Matching a target electron affinity within films that contain indium

The question is which of 8 films that contain indium has an electron affinity of 4.158 eV, within 0.030 eV. The electron affinity is calculated with RPBE in SIESTA, one candidate at a time. Each crystal structure was first relaxed with PBE. The present values were calculated afterwards. Known values of the band gap from earlier calculations are listed for all candidates.

| candidate | crystal structure | film | band gap (eV) |
|---|---|---|---|
| In2SbAs(11-20) | R3m | 6.8 Å | 0.476 |
| Ga2InAs3(100) | I-4m2 | 4.2 Å | 1.364 |
| GaInN2(110) | I-42d | 5.1 Å | 0.708 |
| Ga2In3As2P3(100) | Imm2 | 4.1 Å | 1.383 |
| InN(10-10) | wurtzite | 6.2 Å | 0.818 |
| AlIn4As5(11-20) | R3m | 6.5 Å | 0.605 |
| In5AsP4(100) | Imm2 | 4.2 Å | 1.926 |
| In5As2P2N(11-20) | R3m | 8.3 Å | 0.858 |

For films that contain indium, earlier results link the band gap to the electron affinity. A larger band gap mostly means a smaller electron affinity. Candidates are chosen accordingly. First, In5AsP4(100) is tried. Its electron affinity is 3.212 eV. The value lies below the target. So the next candidate should have a smaller band gap. GaInN2(110) is chosen, at 0.708 eV. Its result is 4.158 eV. This is the crystal looked for. The search concludes.